# Matching the strain normal to the plane of Al5GaAs2P4 (Cm) to a goal through the biaxial strain in the (001) plane

The question here is at which biaxial strain in the (001) plane the strain normal to the plane of Al5GaAs2P4 (Cm) reaches −1.4 %, within 0.2 %. We answer it with PBEsol calculations in VASP 6.6.1. The available settings are limited to -2, -1, +1 and +2 %.

The first calculation is done at −2 %. It comes out at 1.6 %. Our current value is too high, and a crystal that is stretched in a plane usually gets thinner across it. The search therefore moves to −1 %, which gives 0.8 %. Drawing a straight line through the last two results, we expect the target near +1.8 %. We take the closest available setting, +2 %, and get −1.7 %. Between −1 % and +2 % the value passes the target. Trying +1 %, inside that range, we get −0.8 %. The target of −1.4 % sits between the results for +1 % and +2 %, two neighbouring settings, but neither comes within the tolerance. The search therefore ends with no setting found. The closer result belongs to +2 % at −1.7 %, and a straight line between the two gives about +1.7 % as the point where the target would be met.

The table below lists all the runs described above, in the order in which they were made.

```
strain (%)  normal strain (%)
−2                        1.6
−1                        0.8
2                        −1.7
1                        −0.8
```